**Screening crystals that contain lithium by elastic constant C12**

Task: among 15 crystals that contain lithium, find one with an elastic constant C12 of 20.62 GPa, within 3.00 GPa. Each candidate is calculated separately with PBEsol in SIESTA 5.4.2.

For each candidate, the mean nearest-neighbour distance was obtained in earlier calculations. The values are collected here.

```
candidate          mean nearest-neighbour distance (Å)
Li2MgBi (P4/mmm)                                  3.08
Li2TaSbO6 (R3)                                    1.97
LiH (rock salt)                                   2.00
LiInS2 (I-42d)                                    2.44
LiBi (P4/mmm)                                     3.17
Li3Ge (Fm-3m)                                     2.68
LiAg3O2 (R-3m)                                    1.92
Li3As (P6_3/mmc)                                  2.55
Li3Ag (Fm-3m)                                     2.74
Li2InPb (Heusler)                                 2.97
Li3SbTe4 (Pm-3m)                                  2.96
RbLi2Sb (Heusler)                                 3.18
LiAlO2 (R-3m)                                     1.97
LiPb (CsCl type)                                  3.05
LiHgC12 (P6/mmm)                                  1.65
```

To pick the next candidate, we use a trend seen in earlier results for crystals that contain lithium: a larger mean nearest-neighbour distance mostly comes with a lower elastic constant C12. We start with LiPb. Its elastic constant C12 comes out as 30.85 GPa. Too high. A larger mean nearest-neighbour distance is needed, so RbLi2Sb (3.18 Å) is next, giving 9.09 GPa. A straight line through the last two results puts the target at a mean nearest-neighbour distance of about 3.11 Å. Among the candidates left, Li2MgBi comes nearest (3.08 Å), and it gives 18.63 GPa. Since the result lies within the tolerance, the search is over and this crystal is the one sought.